We want the pressure at which LiTa2AgO6 (Cmmm) has a volume per atom of 11.14 Å³, within 0.04 Å³. To find it, runs are made with PET-OMat-S+D3(BJ) in UPET. The choice of settings is limited to 0, 3, 6 and 12 GPa, and no further values can be calculated.

We begin at 0 GPa, which gives 11.88 Å³. The value so far is too high. Since pressure lowers the volume per atom, the next setting to try is 6 GPa, which gives 11.48 Å³. A straight line through the last two runs reaches the target at about 11.1 GPa. The nearest available setting is 12 GPa, which gives 11.15 Å³. The result falls within the tolerance, so no further runs are needed. In all, three runs were made.